We searched 15 crystals of space group R3m that contain oxygen for one with an effective electron mass of 0.238 mₑ, within 0.020 mₑ. Each candidate was calculated in turn with PBEsol in Quantum ESPRESSO 7.5. The candidates and their band gap, taken from earlier calculations, are given below.

```
candidate    band gap (eV)
NaCNO                4.397
LiCNO                4.693
Mg3ZnSiSnO8          2.269
InAgPt3O8            0.724
RbLiTa2O6            2.580
YAsO3                4.171
KCNO                 4.441
MgZn2Ga2O6           1.229
Ca3LaTa3O12          3.150
CsKZnS2O6            3.969
SrMgSO               2.242
CsRbBr2O6            3.790
MgSc2O4              2.931
HfSnO3               2.656
GaInCdO4             0.672
```

For crystals of space group R3m that contain oxygen, earlier results show that the effective electron mass is mostly larger where the band gap is larger. The search made use of this.

For KCNO, the first candidate, the effective electron mass is 0.670 mₑ.

The result exceeds the target. SrMgSO, with its smaller band gap of 2.242 eV, gives 0.304 mₑ.

The value is too high. The next candidate, MgZn2Ga2O6, has a smaller band gap of 1.229 eV and gives 0.225 mₑ.

This crystal meets the target of 0.238 mₑ, and the search ends.